**Searching silver-doped crystals for a crystal with the change in volume per atom I need**

The search covers 11 silver-doped crystals, looking for a change in volume per atom of 1.08 % within 0.10 %, and each candidate is calculated individually with PET-OMat-S in UPET 0.3.1. Earlier calculations already give the distance to the site's neighbours for every candidate, as listed here:

| candidate | crystal structure | defect | mean distance to neighbours (Å) |
|---|---|---|---|
| BaCu2O2 | I4_1/amd | Ag-doped, cell of 30 atoms | 2.088 |
| CdSe | rock salt | Ag-doped, cell of 32 atoms | 2.880 |
| Mg2SiO4 | spinel | Ag-doped, cell of 56 atoms | 2.247 |
| MgZn2O3 | P3m1 | Ag-doped, cell of 48 atoms | 2.251 |
| Mg2Zn3O5 | Imm2 | Ag-doped, cell of 30 atoms | 2.251 |
| MgPbSe2 | R-3m | Ag-doped, cell of 28 atoms | 2.891 |
| Cs2MnTe2 | C2/c | Ag-doped, cell of 30 atoms | 2.910 |
| AlRu | CsCl type | Ag-doped, cell of 32 atoms | 2.704 |
| Zn2BeCd3S6 | P3m1 | Ag-doped, cell of 36 atoms | 2.500 |
| MgF2 | P4_2/mnm | Ag-doped, −2.4% biaxial strain in the (001) plane, cell of 24 atoms | 2.202 |
| MgZnO2 | P3m1 | Ag-doped, +0.8% biaxial strain in the (0001) plane, cell of 36 atoms | 2.264 |

Since earlier results for silver-doped crystals show that a larger distance to the site's neighbours mostly comes with a smaller change in volume per atom, that relation is used to decide which candidate to try. The first candidate is Ag-doped Cs2MnTe2, and its change in volume per atom comes out at 0.03 %. That is too low, so the next candidate should have a distance to the site's neighbours that is smaller: Ag-doped AlRu, with 2.704 Å. It gives 0.82 %. As the result lies below the target, the search continues with Ag-doped Zn2BeCd3S6, where the distance to the site's neighbours is smaller at 2.500 Å, and obtains -0.48 %. This is a step away from the target for Ag-doped Zn2BeCd3S6, which the rule of thumb did not predict, so the distance to the site's neighbours is not the whole story. The search continues with the remaining candidates. As the result lies below the target, the search continues with Ag-doped BaCu2O2, where the distance to the site's neighbours is smaller at 2.088 Å, and obtains 1.11 %. This crystal fits the requirement, so no further candidates need to be checked.